The question is this. At which thickness of a hydrogen-capped film with (110) faces does the band gap of SiC (zinc blende) reach 1.640 eV, within 0.040 eV? Calculations with LDA in SIESTA will answer it. The structures used here come from an earlier relaxation with PBE. Only the settings 6.2, 9.3, 12.4 and 15.5 Å can be computed. Values between them are not available.

The first setting is 9.3 Å. It gives 1.983 eV.

The value is too high, but one run gives no direction. A further run at 6.2 Å is needed. It yields 2.426 eV.

The direction was wrong. We reverse and try 12.4 Å, which yields 1.761 eV.

The value approached the target without reaching it. We therefore go on to 15.5 Å, which yields 1.635 eV.

That value falls within the tolerance, and the search stops here.

The table gives every run from the steps above. Rows follow the order of calculation.

| thickness (Å) | band gap (eV) |
|---|---|
| 9.3 | 1.983 |
| 6.2 | 2.426 |
| 12.4 | 1.761 |
| 15.5 | 1.635 |